Goal: find the strain along [111] under uniaxial stress at which the mean nearest-neighbour distance of AlIr (CsCl type) is 2.549 Å, give or take 0.004 Å. The calculations are done with LDA in Quantum ESPRESSO. Only a fixed set of settings is available for runs, namely -3, -2, -1 and 0 %.

Starting at -2 %, we get 2.521 Å.
Given that stretching a crystal usually moves its atoms apart, and with the last value too low, the search moves on to -1 %. That run gives 2.547 Å.
With that, the result is inside the tolerance and no further runs are needed.